Finding the share of Te replaced by S that gives ZnHg2Te3 (Imm2) the Young's modulus we want

We want the share of Te replaced by S at which the Young's modulus of ZnHg2Te3 (Imm2) reaches 51 GPa, within 1 GPa, and we find it with PET-MAD-S 1.6 calculations in UPET 0.3.1. We can only run calculations at 0, 33.3, 66.7 and 100 %, so those are the settings we have to work with.

Running first at 0 %, we get 42 GPa. Starting at an end of the range, we get a value that is too low. That leaves one direction to search in. 66.7 % comes next and gives 46 GPa. We move in the right direction, just not far enough. Next comes 100 %, and it gives 51 GPa. That is within the tolerance, so we stop here after three runs.